This search goes through 8 crystals of space group Pmm2 to find a Fermi velocity of 5.86 ×10⁵ m/s, within 0.10 ×10⁵ m/s. We calculate the Fermi velocity with LDA (VWN) in FLEUR for one crystal at a time. A relaxation with r2SCAN precedes these calculations and supplies the structures.

We start from the mean atomic mass of each candidate, which the table gives:

```
candidate  mean atomic mass (u)
NbWSiC                    79.21
IrRu3                    123.86
VWN2                      65.70
WMoSiC                    79.97
VWSiC                     68.72
HgSnTeSe                 131.47
TiVN2                     31.71
PtIrWMo                  166.77
```

To choose among the candidates, the search uses what earlier results show for crystals of space group Pmm2, namely that a higher mean atomic mass mostly comes with a higher Fermi velocity. For TiVN2, the first candidate, the calculated Fermi velocity is 2.13 ×10⁵ m/s. A higher mean atomic mass should raise the value, so we try HgSnTeSe (131.47 u) and find 6.62 ×10⁵ m/s. A linear estimate gives a mean atomic mass of about 114.58 u. IrRu3 comes nearest among the remaining candidates, with 123.86 u, and its result is 5.82 ×10⁵ m/s. That matches the target of 5.86 ×10⁵ m/s, and the search stops after three runs.